This page records a search among 12 crystals that contain tantalum for a formation energy of -0.391 eV/atom (tolerance 0.080 eV/atom). Calculations were done one by one with PBEsol in VASP. The table below gives the mean nearest-neighbour distance of each candidate, taken from earlier calculations.

| candidate | structure | mean nearest-neighbour distance (Å) |
|---|---|---|
| Zr3TaC4 | Pm-3m | 2.303 |
| K2TaBiO6 | Amm2 | 2.161 |
| TaNbCN | Cm | 2.190 |
| HfTaNbN3 | P2_1/m | 2.173 |
| ZrTaC | P3m1 | 2.216 |
| TaNb4N5 | R-3m | 2.182 |
| TiTaW2 | P4mm | 2.733 |
| HfTa3Se5O3 | Pmm2 | 2.206 |
| HfTaPb2O6 | P4/mmm | 2.188 |
| KLaTa2O6 | Fm-3m | 2.171 |
| ZrTaCN | R3m | 2.223 |
| Ta3VW2N6 | Pmm2 | 2.165 |

For crystals that contain tantalum, earlier results point to a pattern: a larger mean nearest-neighbour distance usually comes with a higher formation energy. That is what I went by here. First candidate: HfTa3Se5O3, with -1.446 eV/atom. Too low. I moved to Zr3TaC4, whose mean nearest-neighbour distance is larger at 2.303 Å, and got -0.880 eV/atom. To bring the value up I chose TiTaW2, with a larger mean nearest-neighbour distance (2.733 Å). It gives -0.018 eV/atom. After three runs, the search ends without a match. Going by the results so far and the rule I used to pick candidates, the crystal I am after should have a mean nearest-neighbour distance between 2.303 Å and 2.733 Å, but none of the untried candidates falls in that range. The closest I got was TiTaW2, at -0.018 eV/atom.